Using MACE with MACE-MPA-0, the workflow calculates the elastic constant C11 of 12 crystals of three elements one by one until it finds a value of 171.4 GPa, within 10.0 GPa. As a starting point, the workflow draws on earlier calculations of the mean nearest-neighbour distance, listed here for every candidate.

```
candidate,structure,mean nearest-neighbour distance (Å)
In4As3P,P-43m,2.63
Ta4CBr,P4mm,2.47
GdRu3Si2,P6/mmm,2.56
ZrCrN2,R-3m,2.15
Rb3I2Br,P-3m1,3.62
HfNb2O6,P-3m1,2.17
GdY2N3,P-3m1,2.47
Co3PdPt2,P3m1,2.58
GaCo4Ni3,P4/mmm,2.49
Co2IrSi6,P-3m1,2.32
TaNbSe8,P422,2.59
LuNiBi,half-Heusler,2.77
```

Earlier results for crystals of three elements indicate that a larger mean nearest-neighbour distance mostly goes with a lower elastic constant C11, and the workflow uses this to choose among the candidates. The search starts with GaCo4Ni3, and the calculation gives 276.0 GPa. Since the result lies above the target, a crystal with a larger mean nearest-neighbour distance is taken next: LuNiBi, at 2.77 Å, which gives 168.3 GPa. This crystal satisfies the target within the tolerance, which ends the search after two runs.